Choice of a crystal with a prescribed minimum direct gap from crystals of three elements

The question here is which of 8 crystals of three elements has a minimum direct gap of 0.92 eV, within 0.10 eV. I calculated the minimum direct gap for one candidate at a time with PBE+D3 in CP2K 2026.2. The geometry of each crystal comes from a prior relaxation with PBEsol.

The search draws on the known mean atomic mass of each candidate, given in this table.

```
candidate  structure  mean atomic mass (u)
Al5As2P3        Imm2                  37.8
Al5In2As7      I-4m2                  63.5
Al5In2P7       I-4m2                  41.5
Al4Bi2O9        Pbam                  44.7
GaAlSb2        P-4m2                  85.1
RbK2Cl3       I4/mmm                  45.0
CsBrF6           R-3                  40.9
Si3Ge3N8          Pm                  29.6
```

Earlier results for crystals of three elements show that those with a higher mean atomic mass mostly have a smaller minimum direct gap, and I used this to guide the choice.

I began with CsBrF6, which gave 4.05 eV. To bring the value down, I chose GaAlSb2, whose mean atomic mass is higher at 85.1 u. Its result was 0.70 eV. This is too low, so I turned to a crystal with a lower mean atomic mass: Al5In2As7, whose mean atomic mass is 63.5 u. It gave 1.11 eV. The search ended without a match. From the results so far and the rule that guided the search, the wanted crystal should have a mean atomic mass between 63.5 u and 85.1 u, yet none of the untried candidates falls in that range. The closest result was that of Al5In2As7, at 1.11 eV.